We want to know at what biaxial strain in the (010) plane the volume per atom of Si3Sn (Fmm2) comes to 25.281 Å³, give or take 0.030 Å³. To find out, we run GFN1-xTB in tblite. You can pick from -1.5, -0.75, 0, +0.75 and +1.5 %, and no other settings are possible for the runs.

Starting at 0 %, we obtain 25.450 Å³. The result so far is too high. Since stretching a crystal usually gives it more volume, the next run uses -1.5 %, which gives 25.116 Å³. From the last two runs, a linear estimate puts the target at roughly -0.76 %. We run at -0.75 %, as close as we can get, and obtain 25.285 Å³. That is close enough to 25.281 Å³, and the search ends after three runs.